Our target is a density of 8.410 g/cm³, within 0.300 g/cm³, among 11 crystals that contain hafnium. The density is calculated one crystal at a time with r2SCAN+SOC in the unnamed code. For each candidate we already know the mean atomic mass, shown in the table below.

| candidate | structure | mean atomic mass (u) |
|---|---|---|
| HfZn3Ga3 | R-3m | 83.4 |
| HfMo2 | cubic Laves | 123.5 |
| HfW2 | cubic Laves | 182.1 |
| Hf2In5 | P4/mbm | 133.0 |
| HfTi2C3 | Immm | 51.7 |
| HfTaVN3 | P-6 | 75.4 |
| HfTaWC3 | Imm2 | 96.6 |
| HfNb5N6 | P-6m2 | 60.6 |
| BaSrHfSnO6 | Pmmm | 61.8 |
| Hf3N2 | R-3m | 112.7 |
| HfTi2N3 | P-3m1 | 52.7 |

Among crystals that contain hafnium, a higher mean atomic mass mostly goes with a higher density, according to earlier results. That helps us pick the next candidate.

Starting with Hf2In5, we get 9.532 g/cm³. Too high, so we move to a lower mean atomic mass and try Hf3N2 (112.7 u), which gives 13.531 g/cm³. For Hf3N2, the value went the wrong way despite the rule of thumb. Clearly the mean atomic mass does not decide everything, and the search continues. Since the result is above the target, we pick HfTi2C3, with a lower mean atomic mass of 51.7 u. Result: 7.838 g/cm³. A straight line through the last two results puts the target at a mean atomic mass of about 57.8 u. Of those left, HfNb5N6 comes nearest (60.6 u), and it gives 9.319 g/cm³. Drawing a straight line through the two latest results, we expect the target near a mean atomic mass of 55.1 u. We take HfTi2N3 (52.7 u) and get 8.550 g/cm³. Close enough to 8.410 g/cm³. This crystal is the one we were after.